### Crystals of space group P3m1 that contain oxygen: selection of a crystal with a given effective electron mass

The aim is to identify which of 13 crystals of space group P3m1 that contain oxygen has an effective electron mass of 0.60 mₑ, within 0.03 mₑ. The effective electron mass is calculated for one candidate at a time with PBE in SIESTA.

The band gap of each candidate is known from earlier calculations and is listed below.

| candidate | band gap (eV) |
|---|---|
| MgBe3O4 | 4.56 |
| LaAlO3 | 2.14 |
| Zn5CdO6 | 0.30 |
| BaSrCaMgSi2O8 | 4.74 |
| Mg2ZnCdO4 | 0.95 |
| MgZn2CdO4 | 0.61 |
| MgZnSnO3 | 0.87 |
| BaSrCaMgSn2O8 | 2.07 |
| Ba2SrZr2SnO9 | 3.81 |
| La2YAlO6 | 2.52 |
| MgZnGeO3 | 0.85 |
| MgZnGe2O4 | 0.89 |
| BaSrCaMgGe2O8 | 3.61 |

The choice of candidates is guided by earlier results for crystals of space group P3m1 that contain oxygen, in which a larger band gap mostly goes with a larger effective electron mass.

Mg2ZnCdO4 was calculated first and yielded 0.23 mₑ.

To bring the value up, the next pick had a larger band gap. It was BaSrCaMgGe2O8, whose band gap was 3.61 eV, and the result was 0.38 mₑ.

As the last result is too low, MgBe3O4, with a larger band gap (4.56 eV), was calculated next and gave 0.62 mₑ.

The result lies within the tolerance, and the crystal is taken as the one that was looked for.